The task is to find the biaxial strain in its plane at which ZnSn3O4 (single layer) has a mean nearest-neighbour distance of 2.1175 Å, within 0.0020 Å. The runs use PET-MAD-S 1.6 in UPET 0.3.1. Only the following settings are available: 0, +1.5, +3 and +4.5 %.

The search begins at 0 %, with a result of 2.0910 Å. Because stretching a crystal usually moves its atoms apart and the current value is too low, the next setting to try is +3 %. This yields 2.1188 Å. The result is close enough to the target 2.1175 Å. No further run is needed.